## Zr2SO3 (Pmm2): reaching a target strain normal to the plane by varying the biaxial strain in the (001) plane

The aim is a strain normal to the plane of 2.801 % for Zr2SO3 (Pmm2), within 0.300 %, by changing the biaxial strain in the (001) plane. Each setting was calculated with PET-OMat-S, using UPET. One thing to be aware of is that the setting cannot be varied freely. Runs are possible at -2, -1, +1 and +2 % and at no other values.

Starting at −1 %, the value is 1.383 %. The current result is too low, and a crystal that is stretched in a plane usually gets thinner across it. Putting those two together, the next setting to try was −2 %. It gave 2.872 %. That is within the tolerance, so the search stops here. An interpolation between the runs puts exactly 2.801 % at about −1.95 %.